**Finding the share of Na replaced by Mg that gives Na (hcp) the wanted density**

We look for the share of Na replaced by Mg that brings the density of Na (hcp) to 1.183 g/cm³, to within 0.040 g/cm³, calculating with PBEsol in VASP 6.6.1. Calculations were possible only at 0, 16.7, 66.7, 83.3 and 100 %.

The first run, at 83.3 %, gives 1.678 g/cm³. The value is above the target. With only one run we cannot tell which direction helps, so we try 16.7 % as well, which gives 1.189 g/cm³. The result is within the tolerance, so the search is complete after two runs in total.